Using PBE in SIESTA 5.4.2, we calculate the maximum zone-centre phonon frequency without LO shift of 12 crystals of three elements one by one until a value of 664.66 cm⁻¹, within 10.00 cm⁻¹, is found.

Below, each candidate is listed with its known mean atomic mass.

```
candidate          mean atomic mass (u)
AlSbP2 (R3m)                         53
LaAl3Ag2 (P6/mmm)                    73
Lu2InN3 (I4/mmm)                     84
ZrTiN2 (P4/mmm)                      42
HfTiC2 (P4/mmm)                      63
Cs2SiF6 (Fm-3m)                      45
Ga2AsP (P-4m2)                       61
CdZnS2 (P4/mmm)                      60
Li2CdSn (Heusler)                    61
TaSiC2 (R3m)                         58
Sc3GaN4 (P-43m)                      33
B2PN (P3m1)                          17
```

Earlier results for crystals of three elements link a higher mean atomic mass to a lower maximum zone-centre phonon frequency without LO shift in most cases, and the candidates are chosen accordingly.

For AlSbP2, the first candidate, the maximum zone-centre phonon frequency without LO shift comes out as 473.06 cm⁻¹. This is below the target, so a crystal with a lower mean atomic mass is next: ZrTiN2, with 42 u. It gives 554.47 cm⁻¹. Drawing a straight line through the last two points gives a mean atomic mass of about 27 u for the target. Sc3GaN4, with 33 u, is the nearest of those left and gives 611.32 cm⁻¹. From the last two results, a linear estimate suggests a mean atomic mass of about 25 u. Among the remaining crystals, B2PN (17 u) is closest, and its value is 980.85 cm⁻¹. The results indicate that the wanted crystal should have a mean atomic mass between 17 u and 33 u, in line with the rule used to select candidates. None of the candidates not yet computed lies in this range. The closest value obtained was 611.32 cm⁻¹, for Sc3GaN4, with 664.66 cm⁻¹ as the target. The search comprised four runs in total.